Finding the biaxial strain in the (010) plane that gives Ta2O5 (C2/c) a wanted effective hole mass

For Ta2O5 (C2/c), the effective hole mass is to be brought to 2.783 mₑ, within 0.070 mₑ, by choosing the biaxial strain in the (010) plane. Calculations with r2SCAN in VASP 6.6.1 at different settings settle the question. Calculations are available only at 0, +0.75, +1.5 and +2.25 %, so the answer has to be chosen from among these settings.

The first run, at +2.25 %, gives 2.488 mₑ. We started at one end of the available settings, and the value there is too low. Only the settings on the opposite side can help, so the next run uses +0.75 % and yields 3.170 mₑ. A linear estimate based on the last two runs gives about +1.60 %. The nearest possible setting, +1.5 %, yields 2.744 mₑ. This is within the tolerance, so the search ends here after three runs.